Which of the crystals of space group P4/nmm has the wanted volume per atom

Goal: a volume per atom of 16.500 Å³, within 0.300 Å³, among 9 crystals of space group P4/nmm. The volume per atom comes from PET-OMat-S calculations in UPET, one candidate at a time. The following table gives the known mean atomic mass for every candidate.

```
candidate	mean atomic mass (u)
FeMo	75.9
TiPdGe	75.6
RuMoN	70.3
CeBiS2O	85.8
MnFeP	47.3
MnFeAs	61.9
Zn2Sb	84.2
MnFeSb	77.5
LiMgPdSn	64.1
```

Among crystals of space group P4/nmm, the mean atomic mass and the volume per atom have mostly risen together in earlier results: where the mean atomic mass is higher, the volume per atom is usually larger. The search uses this as a guide. The first candidate is CeBiS2O, and its volume per atom comes out as 22.154 Å³. Since the value is too high, a lower mean atomic mass is needed. MnFeP has 47.3 u and gives 11.464 Å³. A straight line through the last two results puts the target at a mean atomic mass of about 65.4 u. Of those left, LiMgPdSn comes nearest (64.1 u). It gives 17.672 Å³. The last two results, on a straight line, call for a mean atomic mass near 60.9 u. MnFeAs comes closest with 61.9 u and gives 13.640 Å³. Summary after four runs: the search found no crystal. With 16.500 Å³ as the target, the search rule and the results in hand place the wanted mean atomic mass between 61.9 u and 64.1 u, and no remaining candidate has a value there. The closest result was 17.672 Å³, for LiMgPdSn.